# The biaxial strain in the (100) plane at which Ti2SeS (Imm2) attains a prescribed density

The aim is to find the biaxial strain in the (100) plane at which the density of Ti2SeS (Imm2) reaches 5.52 g/cm³ within 0.01 g/cm³. Each run uses PET-OMAD-S in UPET. Only the settings -1.5, -0.75, 0, +0.75 and +1.5 % are available for calculation.

A first calculation at 0 % gives 5.57 g/cm³.

The search has so far given a value that is too high. We used the fact that stretching a crystal usually lowers its density to choose the next setting. That setting is +1.5 %. The result is 5.46 g/cm³.

The last two runs, joined by a straight line, point to about +0.68 %. The closest available setting, +0.75 %, gives 5.52 g/cm³.

This is within the tolerance. The search is complete.